The task is to find the biaxial strain in the (001) plane at which MoO3 (P2_1/c) has a minimum direct gap of 1.246 eV, within 0.009 eV. Calculations with PBEsol in VASP provide the answer. Only the settings -1, -0.5, 0, +0.5 and +1 % are available for runs.

You start at +0.5 % and obtain 1.264 eV. Too high, and with only one point you cannot tell the direction. The next run, at +1 %, gives 1.219 eV. No setting reaches the target of 1.246 eV. The neighbouring settings +0.5 % and +1 % give results on either side of it, but neither lies within the tolerance. The closer one is +0.5 %, with 1.264 eV. A straight line between the two results crosses the target at about +0.70 %.